### Finding a crystal with a wanted band gap among crystals of space group P-4m2

This part looks for a crystal among 10 crystals of space group P-4m2 whose band gap is 0.58 eV, with a tolerance of 0.06 eV. Candidates are calculated one after the other with PBE, using GPAW with local orbitals. A separate method, PBEsol, was used to relax the crystal structures before these calculations were made. The mean atomic mass of each candidate is already known and is listed in the table below.

```
candidate,mean atomic mass (u)
Cu2ICl,72.4
Cd2TeSe,107.8
CdHgS2,94.3
ZrSiSe4,72.5
Al4AsP3,34.5
GaInP2,61.6
ZnCdTe2,108.2
MgZnHg2Se4,100.8
In2SbP,95.6
Zn2SeS,60.4
```

Earlier results for crystals of space group P-4m2 show that those with a higher mean atomic mass mostly have a lower value of the band gap. This was used to guide the choice of candidates.

Starting with ZrSiSe4, the band gap comes out as 0.00 eV. The value is too low. The next choice is therefore Zn2SeS, which has a lower mean atomic mass of 60.4 u, and its result is 1.70 eV. A straight line through the two latest results points to a mean atomic mass near 68.4 u. The remaining candidate closest to this is Cu2ICl (72.4 u). The calculation yields 0.63 eV. This is within the tolerance of the target, so this crystal is the one that was looked for.